Which of 11 crystals of space group P6_3mc that contain nitrogen has a mean nearest-neighbour distance of 2.148 Å, to within 0.020 Å? We calculate the mean nearest-neighbour distance for one candidate at a time, using PET-MAD-S 1.6 in UPET.

Each candidate is listed below together with its mean atomic mass, which is known beforehand.

| candidate | mean atomic mass (u) |
|---|---|
| Ga2InN3 | 49 |
| AuCSN | 64 |
| Al2BN3 | 18 |
| AlGa2N3 | 35 |
| Al2GaN3 | 28 |
| Al5C3N | 21 |
| WMo3N4 | 66 |
| MoN | 55 |
| WN | 99 |
| LiCSN | 16 |
| NbMoCN | 54 |

Earlier results give a useful hint here. For crystals of space group P6_3mc that contain nitrogen, a higher mean atomic mass mostly goes together with a larger mean nearest-neighbour distance, so we can use the mean atomic mass of each candidate to guide the choice. We start with AuCSN, for which the calculation gives 1.560 Å. That falls short, so we pick a candidate with a higher mean atomic mass, namely WN (99 u), which yields 2.175 Å. The value lies above the target, so the next candidate should have a lower mean atomic mass. We take WMo3N4, with 66 u, and obtain 2.160 Å. We have therefore found the crystal we were looking for, after three runs in total.